I want the biaxial strain in the (0001) plane at which Li8HfO6 (R-3) has a density of 4.284 g/cm³, to within 0.010 g/cm³. To find it, I run MACE-MPA-0+D3(BJ) calculations in MACE. The settings available to me are -1.5, 0, +1.5 and +3 %, and nothing in between.

At 0 % I obtain 4.189 g/cm³.
With the value too low, I use the fact that stretching a crystal usually lowers its density and pick −1.5 % next. This gives 4.277 g/cm³.
I am now within the tolerance of the target and stop after two runs.